Which of 8 crystals of space group Pmn2_1 has a volume per atom of 16.01 Å³ within 0.20 Å³? To answer this, candidates were calculated one after another using AM05 as implemented in SIESTA 5.4.2.

The table below lists the candidates together with their mean atomic mass, which is known in advance.

| candidate | mean atomic mass (u) |
|---|---|
| CuAgPdSn | 99.1 |
| InNi2Sb | 88.5 |
| SiPbO4 | 49.9 |
| MgZnO2 | 30.4 |
| TiPtSi2 | 74.8 |
| HfVSi2 | 71.4 |
| PdPtSi2 | 89.4 |
| CdSO4 | 34.7 |

Earlier results for crystals of space group Pmn2_1 show that those with a higher mean atomic mass mostly have a larger volume per atom, and this trend was used to guide the choice of candidates.

1. The first candidate is CdSO4, for which the volume per atom comes out at 12.42 Å³.
2. The result is under the target, so we moved to InNi2Sb, a crystal with a higher mean atomic mass (88.5 u). Its value is 16.14 Å³.

With a value of 16.14 Å³, InNi2Sb meets the target of 16.01 Å³ after two runs.